**Volume per atom of GaIn6Sb7 (R3m) as a function of biaxial strain in the (0001) plane**

The aim is to find the biaxial strain in the (0001) plane at which GaIn6Sb7 (R3m) has a volume per atom of 33.93 Å³, within 0.07 Å³. Method: PET-OMAD-S in UPET. The search is limited to -1.6, -0.8, 0, +0.8 and +1.6 %, as runs at other settings are not possible.

Starting at 0 % gives 33.78 Å³.

So far the result is too low. Because stretching a crystal usually gives it more volume, the search moves to +0.8 %, which gives 34.15 Å³. The search ends without a match. The target of 33.93 Å³ falls between the results for 0 % and +0.8 %, which are adjacent settings, and both miss the tolerance. 0 % comes closest at 33.78 Å³. Linear interpolation puts the target near +0.32 %.